Finding the biaxial strain in the (001) plane that gives Si7SnC8 (Pm) a chosen in-plane stress

Which biaxial strain in the (001) plane gives Si7SnC8 (Pm) an in-plane stress of 5.30 GPa, within 0.70 GPa? Calculations with GFN1-xTB, carried out in tblite, settle this. Calculations are available only at -1.5, -0.75, +0.75 and +1.5 %.

Starting at +0.75 %, the calculation returns 3.47 GPa.

Because more stretching needs more tensile stress, the search can respond to a value that is too low in a definite way. It continues with +1.5 %. That run gives 6.75 GPa.

A linear interpolation between the results for +0.75 % and +1.5 % reaches the target of 5.30 GPa at about +1.17 %. That point lies between two available settings. Neither of them meets the tolerance. The closest result is 6.75 GPa, for +1.5 %.